Which biaxial strain in the (111) plane brings the density of states near the Fermi level of Ti3Ir (Pm-3n) to 1.134 states/eV per atom, within 0.004 states/eV per atom, was established by successive r2SCAN calculations with VASP. Only the settings -3, -2, -1 and 0 % can be examined, as the runs are restricted to these values.

The value obtained at 0 %, the starting point, is 1.254 states/eV per atom. With the first run placed at one end of the range of settings and its result too high, the remaining candidates all lay on one side, and the following run, at -2 %, gave 1.146 states/eV per atom.

The previous step fell short of the target, so the setting was taken further, to -3 %, where the value is 1.136 states/eV per atom. This lies within the tolerance, and the search ended there.

All runs mentioned in the preceding account are summarized below in their original order.

| strain (%) | DOS within 0.2 eV of the Fermi level (states/eV per atom) |
|---|---|
| 0 | 1.254 |
| -2 | 1.146 |
| -3 | 1.136 |